Using PBE0 in VASP 6.6.1, we calculate the band gap of 11 crystals that contain cadmium one by one until a value of 2.543 eV, within 0.100 eV, turns up. These calculations start from structures that had already been relaxed with PBEsol. The table below gives the known mean atomic mass of every candidate.

```
candidate    structure  mean atomic mass (u)
CdTiO3             R-3                  41.7
MgSc4CdSe8       F-43m                  67.7
ZnCdAs4           F222                  79.6
Cd2PbSeS2         P3m1                  95.9
ZnCd2Te3          Imm2                 112.2
Cd2HgTeS2         P3m1                 102.9
Cd2GeSnO6           R3                  51.2
Zn3Cd2Se2S3        R3m                  67.5
CdHgS2            P3m1                  94.3
Cd6TeS5           P31m                  80.2
ZrTiCd2O6           R3                  46.0
```

The choice is guided by earlier results for crystals that contain cadmium, where a higher mean atomic mass mostly went along with a smaller band gap. First up is CdHgS2, which gives 1.926 eV. Because the result is too low, Cd6TeS5 is calculated next. Its mean atomic mass of 80.2 u is lower, and it yields 2.578 eV. The result is close enough to 2.543 eV, so we have found the crystal we were after.